# Selection among films with (010) faces by ionisation energy

Which of the 8 films with (010) faces has an ionisation energy of 7.703 eV, to within 0.050 eV? Calculations with PBEsol in the unnamed plane-wave code answer this, taking one candidate at a time.

Known band gap of the candidates (earlier calculations):

<table>
<tr><th>candidate</th><th>crystal structure</th><th>film</th><th>band gap (eV)</th></tr>
<tr><td>Zn2SeS(010)</td><td>Cm</td><td>5.8 Å</td><td>2.10</td></tr>
<tr><td>SrZnO2(010)</td><td>Pnma</td><td>5.0 Å</td><td>1.19</td></tr>
<tr><td>GaIn4Sb3As2(010)</td><td>Cm</td><td>8.9 Å</td><td>0.81</td></tr>
<tr><td>Al2In2PN3(010)</td><td>Cm</td><td>8.8 Å</td><td>0.87</td></tr>
<tr><td>CaF2(010)</td><td>Pnma</td><td>8.9 Å</td><td>6.60</td></tr>
<tr><td>GaAlP2(010)</td><td>Pmc2_1</td><td>13.3 Å</td><td>1.53</td></tr>
<tr><td>SnPb4Se5(010)</td><td>R-3m</td><td>4.3 Å</td><td>1.34</td></tr>
<tr><td>SrSO3(010)</td><td>P2_1/m</td><td>15.7 Å</td><td>3.91</td></tr>
</table>

In earlier results for films with (010) faces, the ionisation energy mostly rises with the band gap: a larger band gap goes with a higher ionisation energy. The candidates are chosen accordingly.

Calculation begins with SrSO3(010), which gives 5.858 eV. Too low. Next: CaF2(010), with a larger band gap (6.60 eV). Result: 7.714 eV. This is the crystal sought. The search is complete after two runs.